We have 10 crystals that contain zirconium. We want one whose bulk modulus is 144.1 GPa, give or take 8.0 GPa. The bulk modulus comes from SevenNet-l3i5+D3(BJ) calculations in SevenNet, one crystal after another.

Earlier calculations give the formation energy of each candidate:

| candidate | structure | formation energy (eV/atom) |
|---|---|---|
| ZrHfTiSnO8 | C222 | -2.88 |
| Zr2SeS3 | P3m1 | -1.54 |
| ZrHfI4Cl4 | P2 | -1.57 |
| ZrHfO4 | Cmmm | -3.46 |
| ZrHfGe2O8 | I-4m2 | -2.61 |
| Zr2N2O | I4/mmm | -2.05 |
| Zr4HfO10 | I4/mmm | -3.40 |
| ZrTiZn2O6 | R3 | -2.46 |
| ZrNb2Si3O12 | P1 | -2.60 |
| Zr3Hf2O10 | R-3m | -3.43 |

Earlier results for crystals that contain zirconium show that a higher formation energy mostly goes with a lower bulk modulus. This guides the choice.

First candidate: ZrHfO4. Result: 210.3 GPa. Since the result is too high, we choose a crystal with a higher formation energy. This is ZrHfTiSnO8, at -2.88 eV/atom. Its result is 175.0 GPa. From a straight line through the two most recent points, a formation energy of about -2.37 eV/atom is expected to meet the target. Among those left, ZrTiZn2O6 (-2.46 eV/atom) is nearest, and its result is 182.4 GPa. For ZrTiZn2O6, the value moved the wrong way. The formation energy alone does not decide the result. We continue. Since the result is too high, we choose a crystal with a higher formation energy. This is Zr2N2O, at -2.05 eV/atom. Its result is 145.8 GPa. The result is within the tolerance of the target. We have found the crystal.